Which of 9 crystals that contain ruthenium has a Fermi velocity of 2.7 ×10⁵ m/s, within 0.1 ×10⁵ m/s? To answer this, we calculate the Fermi velocity of one candidate after another with LDA in SIESTA 5.4.2. The crystal structures used here had previously been relaxed with PBE.

For all candidates, the mean atomic mass is known in advance. The values are as follows.

| candidate | mean atomic mass (u) |
|---|---|
| Ti2AlRu (P4/mmm) | 55.95 |
| NiPtRu2 (P3m1) | 113.98 |
| NiCuIrRu (Pmm2) | 103.88 |
| CoPdPtRu (Pmmm) | 115.38 |
| NiRhRu2 (P3m1) | 90.94 |
| IrRu3 (R-3m) | 123.86 |
| RuMo (P4/mmm) | 98.51 |
| CoNi2Ru (Cmmm) | 69.35 |
| NiRu (Cmmm) | 79.88 |

For crystals that contain ruthenium, earlier results indicate that the Fermi velocity is mostly higher where the mean atomic mass is higher. The choice of candidate is guided accordingly. The search starts at RuMo, whose calculated Fermi velocity is 5.8 ×10⁵ m/s. Too high a value calls for a lower mean atomic mass. The next candidate is CoNi2Ru, at 69.35 u, and it yields 2.5 ×10⁵ m/s. This is too low, so a crystal with a higher mean atomic mass is taken next: NiRu, with a mean atomic mass of 79.88 u. It gives 2.6 ×10⁵ m/s. This crystal is therefore the one sought, and the search ends here.